### A search among crystals that contain tin for a specified density

The aim is to find, among 15 crystals that contain tin, a crystal whose density is 2.315 g/cm³ to within 0.200 g/cm³. Candidates are calculated one after another using PBE in VASP. The candidates and their mean atomic mass, which is already known, are given below.

```
candidate          mean atomic mass (u)
Sn3Se2S (P1)                         91
Si6Sn (Im-3m)                        41
Ru4Sn (P4/mmm)                      105
Ga2SnO3 (I4/mmm)                     51
NbSn2Te3 (P-3m1)                    119
CsSnI3 (P4mm)                       126
SiSn2Se4 (I4/mmm)                    83
SnF (P1)                             69
Zr3SnSe (P4mm)                       94
SnSe3 (P6_3/mmc)                     89
Sn2H (P6/mmm)                        79
SnBi2O (Cmmm)                       138
Ga2SnSe4 (I-4)                       82
SnBi3O (Pm-3m)                      152
Si2SnSe6 (Fm-3m)                     72
```

Previous calculations on crystals that contain tin show that a higher density is mostly found together with a higher mean atomic mass. The next candidate is chosen with this in mind.

1. The first candidate is Si2SnSe6, with a density of 4.628 g/cm³.
2. The value lies above the target. Moving to a lower mean atomic mass, the next choice is Ga2SnO3 (mean atomic mass: 51 u), with the result 4.856 g/cm³.
3. The result for Ga2SnO3 moved away from the target, contrary to the rule of thumb, so mean atomic mass is not all that matters. The search continues. Since the value exceeds the target, the next candidate has a lower mean atomic mass. This is Si6Sn (41 u), which yields 2.248 g/cm³.

This crystal therefore meets the requirement, and the search concludes after three runs.